Among 12 crystals that contain tellurium, we calculate the band gap of one candidate at a time with revPBE in SIESTA 5.4.2, looking for one within 0.1 eV of 1.2 eV.

The table below collects the formation energy of each candidate, taken from earlier calculations.

```
candidate	structure	formation energy (eV/atom)
Zn6TeS5	P3m1	-0.686
Ga4TeSe2S	Cm	-0.457
Mg6TeS5	P3m1	-1.307
Cu6TeS5	P3m1	-0.041
Cd2TeSe	P3m1	-0.538
Ge3TeSeS	Imm2	-0.199
KScTeS	Pmm2	-1.373
Cd4Pb2TeS5	P3m1	-0.550
Sn3TeSeS	Imm2	-0.395
Mg2Cd2TeSe3	Cm	-0.878
GeSnSb4Te8	P2/m	-0.036
In4TeSe2S	Cm	-0.459
```

The choice is guided by a pattern seen earlier in crystals that contain tellurium. Those whose formation energy is higher mostly have a smaller band gap.

Sn3TeSeS goes first, and its band gap comes out at 0.0 eV. Since the value falls short, we look for a lower formation energy and choose KScTeS, with -1.373 eV/atom. Its result is 1.2 eV. With this result, the search is over: this is the crystal we wanted, found after two runs.